# TiCoSi (P-62m): density of states near the Fermi level as controlled by thickness of a film with (10-10) faces

The question addressed here is what thickness of a film with (10-10) faces gives TiCoSi (P-62m) a density of states near the Fermi level of 1.21 states/eV per atom, to within 0.02 states/eV per atom. Each step is a calculation with PBEsol, carried out in VASP. The available settings are limited to 5.2, 10.3, 15.5 and 20.6 Å.

Run 1 is at 15.5 Å and gives 0.90 states/eV per atom.
Too low so far. To establish the direction, a second point is taken at 20.6 Å, which yields 0.85 states/eV per atom.
Reversing direction, the next calculation is at 10.3 Å. It gives 1.01 states/eV per atom.
The change was in the right sense but insufficient, so 5.2 Å is tried, with a result of 1.21 states/eV per atom.
The result falls within the tolerance, which completes the search.